I want to know at what biaxial strain in the (001) plane the mean nearest-neighbour distance of LiC (Immm) comes to 1.726 Å, within 0.002 Å, and I determine this from PBE calculations run in the unnamed plane-wave code. The settings open to me are -2, -1, 0, +1 and +2 %. Nothing in between can be run.

Starting point: -2 %, with a result of 1.710 Å.

It is known that stretching a crystal usually moves its atoms apart. The value I have is too low, so I stepped to 0 % on the appropriate side and obtained 1.727 Å.

That meets the target within tolerance. I ended the search after two runs.